At which biaxial strain in its plane does the maximum zone-centre phonon frequency without LO shift of HfSe2 (single layer) reach 230.7 cm⁻¹, within 0.6 cm⁻¹? This section answers the question with PBEsol calculations in VASP. Calculations are available only at -0.8, 0, +0.8 and +1.6 %.

The search starts at +1.6 %, where the result is 218.5 cm⁻¹. A value that is too low at the extreme setting of the range leaves only one direction open. The search continued with +0.8 % and obtained 222.5 cm⁻¹. From a linear estimate through the last two points, the target lies at about −0.84 %. The next run therefore uses −0.8 % and gives 230.5 cm⁻¹. The result is close enough to 230.7 cm⁻¹ to lie within the tolerance, so the search stops here.